Among 11 crystals of four elements, we look for one whose Debye temperature is 454.30 K, give or take 20.00 K, using PBE in VASP 6.6.1 to calculate one candidate after another. The following table lists the mean nearest-neighbour distance of the candidates, known from earlier calculations.

| candidate | mean nearest-neighbour distance (Å) |
|---|---|
| AlCuAsBr (I2_12_12_1) | 2.388 |
| CsRbICl (P4mm) | 3.453 |
| Ir2RuWO8 (Cmmm) | 1.964 |
| YSc2In2N5 (I4mm) | 2.281 |
| NaLaTi2O6 (P4/mmm) | 2.098 |
| Mg2ZnCdO4 (Amm2) | 2.006 |
| Rb2NaYF6 (Fm-3m) | 2.392 |
| Ti2GaCuO6 (R3) | 1.918 |
| Sr2ScTaO6 (C2/m) | 2.123 |
| ZrSiN2O (P2_1) | 1.756 |
| Zn2CdHgS4 (Cm) | 2.414 |

Earlier results for crystals of four elements show that those with a larger mean nearest-neighbour distance mostly have a lower Debye temperature. This guides the choice of the next candidate.

First up is Zn2CdHgS4, which gives 243.78 K.

The value is below the target, so the next choice is Ti2GaCuO6, with a smaller mean nearest-neighbour distance of 1.918 Å, and it gives 512.93 K.

A straight line through the last two results puts the target at a mean nearest-neighbour distance of about 2.026 Å. Of the crystals left, Mg2ZnCdO4 comes nearest, at 2.006 Å, and gives 364.06 K.

The result is too low. Aiming higher, we pick a candidate with a smaller mean nearest-neighbour distance, namely Ir2RuWO8 with 1.964 Å, and obtain 450.76 K.

The value lies within the tolerance, which makes this crystal the answer to the search.